This section asks which of 8 crystals that contain aluminium reaches a density of states near the Fermi level of 1.08 states/eV per atom, to within 0.03 states/eV per atom. Candidates are calculated one by one with PBEsol+SOC in GPAW. The geometries used here come from an earlier relaxation with r2SCAN. The candidates and their known mean atomic masses are listed below.

```
candidate   structure  mean atomic mass (u)
Ti2Al6Mo         C222                 39.29
AlAs        rock salt                 50.95
AlCu2          P4/nmm                 51.36
SrAlGe          P-6m2                 62.41
Ti2NbAl6         C222                 38.95
AlPt3      Cu3Au type                153.06
Ti2TaAl6         C222                 48.73
AlGa2Sb2P        P3m1                 73.49
```

Among crystals that contain aluminium, a higher mean atomic mass mostly goes with a lower density of states near the Fermi level, as earlier results show. The search uses this to choose the next candidate.

The first candidate is AlGa2Sb2P. Its density of states near the Fermi level comes out as 0.04 states/eV per atom. Since the result is too low, Ti2NbAl6 is chosen next for its lower mean atomic mass of 38.95 u. It yields 1.07 states/eV per atom. The target was 1.08 states/eV per atom, and this result lies within the tolerance. This crystal is therefore the one that was sought.